Finding the share of Ag replaced by Pt that gives Ag (P6_3/mmc) the lattice parameter a we want

Here we're looking for the share of Ag replaced by Pt that gives Ag (P6_3/mmc) a lattice parameter a of 2.7995 Å, within 0.0040 Å. The calculations are done with EAM in LAMMPS. Keep in mind that the choices are 0, 2.78, 6.25 and 25 %. We can't do a run at any other setting.

Our first run is at 2.78 %, and it comes out at 2.8803 Å. That's too high, and from one run we can't tell which way to go, so we try 0 %. It gives 2.8869 Å. We moved away from the target there, so next we go to 25 %, on the opposite side, which gives 2.7976 Å. This is close enough to 2.7995 Å, within the tolerance, so the search is done after three runs.